A search was made for the pressure at which the density of ZnAu (CsCl type) equals 14.86 g/cm³ to within 0.08 g/cm³, using r2SCAN as implemented in the unnamed code. Calculations are available only at 0, 5, 10 and 20 GPa, so the search is confined to these settings.

The value obtained at 5 GPa, the starting point, is 14.43 g/cm³. Because pressure raises the density, a result that is too low points to the side of the range where 20 GPa lies, and the run at that setting gave 15.58 g/cm³. From the last two runs, a linear estimate puts the target at roughly 10.6 GPa. The closest setting that can be used is 10 GPa, where the value is 14.86 g/cm³. This lies within the tolerance, and the search ended there.